Adjustment of the share of S replaced by Se for a chosen formation energy of MoTeS (single layer)

Calculations with the unnamed code at the PBEsol level were used to find the share of S replaced by Se for which the formation energy of MoTeS (single layer) lies within 0.0060 eV/atom of -0.6015 eV/atom. I could run the calculations only at the following settings: 0, 33.3, 66.7 and 100 %.

My first calculation was made at 100 % and gave -0.4731 eV/atom. At the extreme setting used first, the result came out too high. This left settings on one side only, and the following run, at 66.7 %, gave -0.5126 eV/atom. That step moved toward the target without reaching it. The next run, further on at 33.3 %, gave -0.5512 eV/atom. The last step went the right way but not far enough, so I continued to 0 %, which gave -0.6002 eV/atom. This falls within the tolerance, and the search was complete.